Which of 9 crystals of space group R-3 has a density of 6.3 g/cm³, within 0.1 g/cm³? We calculate the density for one candidate at a time, with HSE06 in VASP. The mean atomic mass of every candidate is already known. The table lists it.

```
candidate	mean atomic mass (u)
CdPbO3	74
InSbF6	44
La2MgTiO6	45
Ba2LaRuO6	61
ZnSnO3	46
BaSbO3	61
Ba2BiSbO6	70
La2AlGaO6	47
InAsF6	38
```

Among crystals of space group R-3, a higher mean atomic mass mostly goes with a higher density, as earlier results show. This guides our next pick.

1. The search begins with ZnSnO3, at a density of 6.7 g/cm³.
2. Too high. InSbF6 has a lower mean atomic mass, 44 u. Its result is 4.1 g/cm³.
3. The result lies below the target. The next candidate needs a higher mean atomic mass. We take La2MgTiO6 (45 u) and get 6.1 g/cm³.

The search ends here without a match. The results so far and the search rule place the wanted mean atomic mass between 45 u and 46 u. No untried candidate falls in that range. The closest result is that of La2MgTiO6, with 6.1 g/cm³.